The question here is which of 10 crystals that contain silicon has a minimum direct gap of 4.417 eV, within 0.200 eV. The minimum direct gap is calculated with RPBE in SIESTA 5.4.2, one candidate at a time. We begin from the formation energy of each candidate, known from earlier calculations and shown in the table below.

| candidate | structure | formation energy (eV/atom) |
|---|---|---|
| Mg2SiO4 | spinel | -2.5579 |
| HfSiO4 | F-43m | -2.8687 |
| Si3GeO8 | P3 | -2.2575 |
| HfSi3C4 | R3m | -0.1004 |
| Y2HfSiO7 | Cm | -3.2645 |
| SiGe | C2/c | 0.0242 |
| Si2GeSnO8 | Pmmm | -1.6215 |
| HfTiSi2O8 | Immm | -2.7094 |
| SiSn | C2/c | 0.1160 |
| Zn2SiO4 | spinel | -1.7788 |

The choice is guided by a trend seen in earlier results for crystals that contain silicon: a higher formation energy mostly comes with a smaller minimum direct gap.

The search opens with Si2GeSnO8, whose minimum direct gap is 1.197 eV. This is too low, so we turn to a crystal with a lower formation energy: Y2HfSiO7, with -3.2645 eV/atom. It gives 4.927 eV. Following a straight line through the previous two results leads to a formation energy of about -3.0399 eV/atom, so the next candidate is HfSiO4, at -2.8687 eV/atom. It gives 5.360 eV. Contrary to the rule of thumb, HfSiO4 takes us further from the target. The formation energy alone does not decide the outcome. Since the result is too high, we move to Si3GeO8, whose formation energy of -2.2575 eV/atom is higher. Its result is 4.467 eV. This is the crystal that was sought, so the search ends here.